### A search among crystals of three elements for a crystal with a given minimum direct gap

The minimum direct gap of 14 crystals of three elements is to be calculated with LDA in GPAW 26.7.0, one candidate at a time, until one meets 2.17 eV within 0.20 eV. All structures had previously been relaxed with PBEsol, a different method from the one used for the properties. For each candidate, the mean atomic mass is already available, as shown in the following table.

```
candidate,mean atomic mass (u)
B2PN (P-4m2),16.7
NbCuO3 (C2/m),40.9
InHO2 (Pmn2_1),37.0
YAlO3 (cubic perovskite),32.8
MgCN2 (I-42d),16.1
TiSi5N8 (Pm),21.5
Cd6SeS5 (P3m1),76.1
MgSO4 (Cmcm),20.1
GaAlN2 (I4_1/amd),31.2
LuVO4 (I4_1/amd),48.3
LiCuBr2 (Pmn2_1),57.6
TiSi5N8 (I-4),21.5
Cd4HgS5 (P3m1),81.1
NbAg3Se4 (P-43m),91.6
```

Since earlier results for crystals of three elements show a higher mean atomic mass mostly accompanying a smaller minimum direct gap, the search among them relied on this tendency.

For the first candidate, NbCuO3, the calculation gives 1.17 eV.

With the result too low, the search moves to TiSi5N8 (Pm), whose mean atomic mass of 21.5 u is lower, and obtains 2.25 eV.

The search thus ends with this crystal as the one that was sought.